Calculations with PBEsol, performed in VASP 6.6.1, are used to determine the pressure at which Cs2Ge2Br3Cl3 (Cm) attains a minimum direct gap of 0.153 eV, within 0.030 eV. No settings other than 0, 0.5, 1 and 2 GPa are accessible to calculation.

The initial run is made at 0 GPa and gives 0.745 eV. At the limit of the range the value obtained was higher than required. The search therefore moves inward to 1 GPa, for which the calculation gives 0.450 eV. A linear estimate from the last two runs places the target near 2.01 GPa. The closest available setting is 2 GPa, which gives 0.160 eV. As this is within the tolerance of the target value, no further runs were made. The search required three runs.